## Search over biaxial strain in the (001) plane for a target density in Si3GeSn2 (Imm2)

At which biaxial strain in the (001) plane does the density of Si3GeSn2 (Imm2) reach 4.22 g/cm³, within 0.01 g/cm³? Calculations with GFN1-xTB in tblite answer this. At settings other than -2, -1, 0, +1 and +2 %, no runs can be done.

Starting at 0 % yields 4.28 g/cm³. So far the result is too high. Because stretching a crystal usually lowers its density, the search turns to +2 %. The run there gives 4.22 g/cm³. This falls within the tolerance, so the search for 4.22 g/cm³ ends with two runs.